For ZnCd3Te4 (P-43m), find the share of Te replaced by Se that gives a mean nearest-neighbour distance of 2.584 Å, within 0.009 Å. Method LDA, program unnamed. The settings are limited to 0, 25, 50, 75 and 100 %.

Beginning at 100 %: 2.492 Å. Since the first run already sat at an end of the range and came out too low, the search can only move the other way. 50 % gives 2.553 Å.

The last two points, joined by a straight line, give about 25 %. Closest available is 25 %, giving 2.580 Å. This is within tolerance, and the search ends after three runs.

The table lists each run in sequence.

```
share replaced (%)  mean nearest-neighbour distance (Å)
100                                               2.492
50                                                2.553
25                                                2.580
```